# A screen of crystals that contain zinc for a chosen mean nearest-neighbour distance

Here the aim was a mean nearest-neighbour distance of 2.47 Å, within 0.03 Å, among 10 crystals that contain zinc. Each candidate was calculated in turn at the PBE level in GPAW. Known values of the mean atomic mass for all candidates are given in the following table.

```
candidate             mean atomic mass (u)
ZnAg (P4/mmm)                        86.62
ZnAl2O4 (spinel)                     26.19
Zn5HgTeS5 (P3m1)                     67.95
Zn2Ge2Te3Se (P4/mmm)                 92.22
Zr3Hf2NbZn6 (Cmm2)                   92.99
LiZn (Cmmm)                          36.16
Zn2GaCuSe4 (I-42m)                   72.49
MgZn2SeS2 (I-4m2)                    49.69
ZrZnF6 (Fm-3m)                       33.82
Zn2TeS (P-4m2)                       72.60
```

Earlier results for crystals that contain zinc show that those with a higher mean atomic mass mostly have a larger mean nearest-neighbour distance, and this trend guided the choice of candidates.

1. For ZnAl2O4, the first candidate, the calculated mean nearest-neighbour distance is 1.94 Å.
2. Being too low, the value calls for a higher mean atomic mass. For Zn2GaCuSe4, with 72.49 u, the result is 2.45 Å.

The search among crystals stopped here, with the sought crystal identified after two runs.